The task is set for SnSe2 (CdI2 type). At which shear strain between [11-20] and [1-100] does its band gap come to 0.499 eV, within 0.010 eV? Calculations with LDA in Elk 10.4.9 are used to answer this. Before these calculations, the structures had been relaxed with HSE06+D3. The runs are limited to 0, +1.5, +3 and +4.5 %.

The search is started at 0 %. The result is 0.574 eV.

Too high a value was returned by the first run. That run had been made at an extreme setting. For this reason the remaining candidates all lie on one side, and +3 % is taken next. The result is 0.406 eV.

A straight line through the last two results points to about +1.3 %. The closest available setting, +1.5 %, gives 0.492 eV.

The tolerance is met, so no further runs are needed.